Selecting, from crystals of space group I4/mmm, a crystal of given Debye temperature

Calculations with PBEsol in Quantum ESPRESSO are used to find, among 12 crystals of space group I4/mmm, a crystal with a Debye temperature of 225.1 K, within 20.0 K. The candidates are treated one at a time. Previous calculations have established the mean nearest-neighbour distance of each candidate. The table below presents these values.

| candidate | mean nearest-neighbour distance (Å) |
|---|---|
| AuPdSn | 2.7480 |
| Zn2CdBr4F2 | 2.3210 |
| LaRh2Si2 | 2.5546 |
| LaIr2Si2 | 2.5622 |
| TaW2 | 2.7419 |
| YRu2Ge2 | 2.5739 |
| Sc3InN4 | 2.2260 |
| Y2GaN3 | 2.1829 |
| Na2MgF4 | 2.0202 |
| Zn3Br4F2 | 2.2276 |
| Sc2GaN3 | 2.1517 |
| TaSi2 | 2.6652 |

The choice of candidates draws on earlier results for crystals of space group I4/mmm, which indicate that a larger mean nearest-neighbour distance mostly goes together with a lower Debye temperature. For Na2MgF4, the first crystal considered, the Debye temperature comes out as 483.3 K. The result is above the target, which points to a crystal with a larger mean nearest-neighbour distance. For Zn3Br4F2, with a mean nearest-neighbour distance of 2.2276 Å, the value obtained is 219.7 K. The deviation from the target lies within the tolerance. This crystal is accordingly the one sought, found after two runs.